## Identifying a crystal with a prescribed volume per atom among crystals that contain niobium

To find a crystal among 13 crystals that contain niobium whose volume per atom equals 16.876 Å³ within 0.300 Å³, we calculated the volume per atom candidate by candidate using PBEsol in VASP.

The table below gives the known mean atomic mass for every candidate.

```
candidate               mean atomic mass (u)
NbReSi2Ge2 (Cm)                        80.09
Hf2TiNbO8 (Pmmm)                       52.15
HfTa3NbC5 (I4mm)                       87.43
NbMo2N3 (P-6)                          54.47
Nb5TeSeS2 (Cm)                         81.69
Ba4TiNbSn2O12 (I4/mmm)                 55.98
HfNb2MoN4 (Pmm2)                       64.53
Ti2Nb3WN6 (P3m1)                       53.53
NbRh6Mo (P-6m2)                       100.79
Sr2HfNbO6 (P4/m)                       54.26
Hf2NbSnO8 (Amm2)                       58.05
NbCo10Mo (R-3)                         64.85
Ta3Nb3GaPt (R-3)                      135.80
```

The choice of candidates was guided by earlier results for crystals that contain niobium, in which a higher mean atomic mass mostly goes together with a larger volume per atom. We began with Hf2NbSnO8, for which the calculation yields 11.097 Å³. As the value lies below the target, the search continued with NbRh6Mo, which has a higher mean atomic mass of 100.79 u and gives 13.991 Å³. This is below the target, so we turned to a crystal with a higher mean atomic mass, namely Ta3Nb3GaPt (135.80 u), which gives 16.864 Å³. Its value matches the target of 16.876 Å³ within the tolerance, so this is the crystal that was sought.